Searching films that contain aluminium for a target surface energy

In this example we had 10 films that contain aluminium and wanted to find one with a surface energy of 0.56 J/m², within 0.02 J/m². We calculated the surface energy with HSE06 in the unnamed code, one candidate at a time.

Earlier calculations had given us the mean nearest-neighbour distance for each candidate. The table below lists them.

```
candidate,crystal structure,film,mean nearest-neighbour distance (Å)
AlCu2BS4(100),I-4,7.6 Å,2.026
AlSiP3(001),Pnma,12.1 Å,2.239
ZnAl4As4Se(11-20),R3m,6.0 Å,2.416
Mg2AlAgS4(100),I-42m,8.5 Å,2.295
AlCuO2(10-10),P6_3/mmc,12.3 Å,1.856
SrAlGaSe4(101),P4/nbm,7.2 Å,2.437
ZnAlPS(11-20),R3m,5.7 Å,2.286
ZnAlNO(100),Pca2_1,11.0 Å,1.828
AlWO4(110),C2/m,4.8 Å,1.823
AlAgO2(10-10),P6_3/mmc,12.5 Å,1.940
```

Our choice was guided by earlier results for films that contain aluminium. In those, a larger mean nearest-neighbour distance had mostly come with a lower surface energy.

We started with ZnAlNO(100). Its surface energy was 1.63 J/m². We were above the target. Following the rule of thumb, we tried SrAlGaSe4(101), whose mean nearest-neighbour distance of 2.437 Å is larger. The result was 0.57 J/m². Since this matched the target of 0.56 J/m² closely enough, we had found the crystal we wanted.